Our target is a volume per atom of 20.536 Å³ for Si (P6_3/mmc), with a tolerance of 0.009 Å³. The quantity to vary is the strain along [11-20] under uniaxial stress. Calculations are done with SCC-DFTB in DFTB+ 25.1. Only the settings 0, +0.5, +1 and +1.5 % are available for the calculations.

Step 1: run at 0 %. The value is 20.368 Å³. Physics helps here: stretching a crystal usually gives it more volume. The current value is too low. So we move to +0.5 %. Its result is 20.425 Å³. A linear estimate from the last two runs gives about +1.47 %. The nearest setting we can use is +1.5 %. There the value is 20.538 Å³. This is within the tolerance. The search ends here.